## Control of the maximum zone-centre phonon frequency without LO shift of GaInSb2 (P3m1) by biaxial strain in the (0001) plane

We determine, with PBE in VASP, the biaxial strain in the (0001) plane at which GaInSb2 (P3m1) attains a maximum zone-centre phonon frequency without LO shift of 204 cm⁻¹ to within 1 cm⁻¹. The accessible settings are restricted to -3, -2, -1 and 0 %.

At 0 %, the result is 194 cm⁻¹.

The opening run at an extreme setting came out too low, which leaves settings on one side only. At −1 %, the value is 195 cm⁻¹.

Continuing beyond the last setting to −2 % gives 200 cm⁻¹.

The last two results, joined by a straight line, meet the target near −2.8 %. At −3 %, the closest available setting, the value is 204 cm⁻¹.

This meets the target of 204 cm⁻¹ within tolerance, ending the search after four runs.